You want to know what share of S replaced by Se brings the gap between filled and empty levels of SiS2 (CdI2 type) to 1.625 eV, give or take 0.004 eV. I find out with r2SCAN+D3(BJ) in the unnamed plane-wave code. The available runs cover 0, 2.08, 3.12 and 5.56 %, with nothing in between.

The first run, at 2.08 %, gives 1.650 eV. The value is too high. With only one run I cannot tell the direction, so I try 3.12 % next and get 1.633 eV.

That is the right direction, but not yet far enough. At 5.56 %, further on, I get 1.613 eV. Although 1.625 eV falls between the results for the neighbouring settings 3.12 % and 5.56 %, neither of them comes within the tolerance, so the search ends without a match. Of the two, 3.12 % comes closest with 1.633 eV, and interpolating linearly between them puts the target near 4.1 %.